The question here is which of 9 films with (0001) faces reaches a surface energy of 1.281 J/m², within 0.050 J/m². Candidates are calculated one after the other with SevenNet-0+D3(BJ), using SevenNet.

Earlier calculations give the mean nearest-neighbour distance for every candidate, as shown in the following table.

```
candidate     crystal structure    film  mean nearest-neighbour distance (Å)
Ga2O3(0001)                R-3c   4.5 Å                               1.8331
Al2O3(0001)                R-3c   8.7 Å                               1.7969
GaInO3(0001)                R-3   4.7 Å                               2.0109
Gd2O3(0001)               P-3m1  17.5 Å                               2.3124
In2O3(0001)                R-3c   7.3 Å                               2.0820
SnO2(0001)               P3_121  12.5 Å                               1.9682
Si3N4(0001)              P6_3/m   5.8 Å                               1.6596
SiO2(0001)               P3_221   7.3 Å                               1.5917
GeO2(0001)               P3_221   5.7 Å                               1.7101
```

Among films with (0001) faces, earlier results suggest that the surface energy mostly falls as the mean nearest-neighbour distance rises. The search uses this to choose the next candidate.

The search starts with GeO2(0001), whose surface energy turns out to be 1.757 J/m². Too high, so the next choice is Ga2O3(0001), whose mean nearest-neighbour distance is larger (1.8331 Å). The result is 1.264 J/m². At 1.264 J/m², the value for Ga2O3(0001) is close enough to 1.281 J/m², and the search stops after two runs.